Using SevenNet with SevenNet-0, runs at several settings were made to find the pressure at which the lattice parameter a of KLiNb2O6 (R32) is 5.5132 Å, within 0.0100 Å. Only the settings 0, 4, 8 and 16 GPa were available for the runs.

The search begins at 0 GPa, where the result is 5.5783 Å. It is known that pressure usually shortens the lattice parameters. As the current value was too high, this pointed towards 8 GPa, and that run returned 5.4570 Å.

A linear estimate from the last two runs puts the target near 4.3 GPa, so I chose the nearest available setting, 4 GPa, where the result is 5.5125 Å. This value is sufficiently close to the target, and so no further runs were needed.